We seek the strain along [001] under uniaxial stress at which ZrO2 (I4_1/amd) has a minimum direct gap of 4.771 eV, to within 0.010 eV, and we use r2SCAN in VASP 6.6.1 to find it. The calculations cover only the settings -1.5, 0, +1.5 and +3 %.

At 0 %, the starting point, the calculation yields 4.695 eV. Too low a value and only one run leave the direction open. A second calculation at -1.5 % returns 4.639 eV. The last two runs, joined by a straight line, point to roughly +2.0 %. We choose +1.5 %, the nearest available setting, and find 4.752 eV. The direction is correct, yet the step falls short. The next run, at +3 %, lies further on and yields 4.806 eV. Both +1.5 % and +3 %, two adjacent settings, miss the tolerance, although their results enclose the target 4.771 eV. The best available choice is +1.5 %, with 4.752 eV. Linear interpolation between the two results gives about +2.0 % as the point where the target lies.